### Looking through crystals that contain nitrogen for a suitable minimum direct gap

There are 17 crystals that contain nitrogen to choose from, and the one wanted has a minimum direct gap of 2.43 eV, to within 0.10 eV. Its minimum direct gap is found by calculations with r2SCAN in VASP 6.6.1, done for one candidate after another. A separate method, PBE, was used to relax the crystal structures before these calculations were made.

The mean atomic mass of each candidate is already known and is listed in the table below.

| candidate | mean atomic mass (u) |
|---|---|
| YScN2 (P4/mmm) | 40.47 |
| Al2GaB3P3N3 (P31m) | 24.25 |
| GaAl3N4 (Cm) | 25.84 |
| Sc2InBN4 (P2/m) | 33.95 |
| YSc5N6 (C2/m) | 33.14 |
| Sc2GaInN4 (I-4m2) | 41.31 |
| Al3InN4 (Cm) | 31.47 |
| YAl4N5 (Immm) | 26.69 |
| ScAl2GaN4 (Pm) | 28.08 |
| Ge3Sn3N8 (R3) | 49.01 |
| Sc5Ga2N7 (R-3m) | 33.02 |
| Ge3Sn3N8 (P-6) | 49.01 |
| YAlBN3 (P3m1) | 28.12 |
| HfSi5N8 (Pm) | 30.78 |
| ScGa2N3 (P3m1) | 37.74 |
| Zr3Si3N8 (R3) | 33.57 |
| AlGaPN (Pmc2_1) | 35.42 |

Among crystals that contain nitrogen, the minimum direct gap has mostly been found to decrease as the mean atomic mass becomes higher in earlier results, so this helped decide which candidate to try next.

The first candidate is Zr3Si3N8, and its minimum direct gap comes out as 2.83 eV. The value is too high. The next choice is therefore ScGa2N3, which has a higher mean atomic mass of 37.74 u, and its result is 2.38 eV. This result is close enough to the target of 2.43 eV, so the search ends with this crystal after two runs.